Target: a longitudinal speed of sound of 4.160 km/s, within 0.100 km/s, among 11 crystals of space group C2/m. Candidates are computed in turn with PET-OMat-S in UPET.

Each candidate's mean atomic mass is known beforehand and listed below.

| candidate | mean atomic mass (u) |
|---|---|
| TaNbAl6 | 54.47 |
| TiNb4N5 | 48.95 |
| Pt4SiGe | 146.84 |
| Cs3LaLu2S6 | 90.00 |
| Na2LiBi3S6 | 72.68 |
| NiPtRu2 | 113.98 |
| In2Ni3Bi2 | 117.67 |
| Zr2Hf2CN3 | 74.18 |
| Al5Ni | 32.27 |
| Al2PtRh | 87.99 |
| HfTa4NbC4 | 104.32 |

Earlier results for crystals of space group C2/m show that a higher mean atomic mass mostly goes with a lower longitudinal speed of sound, which guides the choice. Starting with TaNbAl6, the calculated longitudinal speed of sound is 6.638 km/s. This is too high. The next candidate should have a higher mean atomic mass. NiPtRu2, at 113.98 u, gives 5.512 km/s. The result is too high. Next comes Pt4SiGe, whose mean atomic mass is higher (146.84 u). It gives 4.182 km/s. That matches the target of 4.160 km/s, so this is the crystal sought, found after three runs.